At which biaxial strain in its plane does the film height of InS (single layer) come to 5.05 Å, within 0.01 Å? We run PBE calculations in GPAW to find out. At present the workflow accepts just the settings 0, +1.5, +3 and +6 %.

We start at 0 % and get 5.17 Å. At the outermost setting the first run gives a value that is too high. The remaining candidates all lie on one side, and the next run, with +3 %, gives 5.05 Å. This lies within the tolerance, and the search closes after two runs.